Calculations with MACE-MPA-0 in MACE were used to determine at which biaxial strain in the (0001) plane the maximum zone-centre phonon frequency without LO shift of SiGe3 (P6_3mc) came to 347 cm⁻¹, within 1 cm⁻¹. The calculations were restricted to the settings -2.4, -1.6, -0.8 and 0 %, and no other values were accessible.

The first run, at 0 %, gave 343 cm⁻¹.

Since the first run was at the limit of the range and gave too low a value, every remaining candidate lay on one side of it. The following run used −0.8 % and returned 347 cm⁻¹.

The search was therefore finished, having reached 347 cm⁻¹ within the tolerance.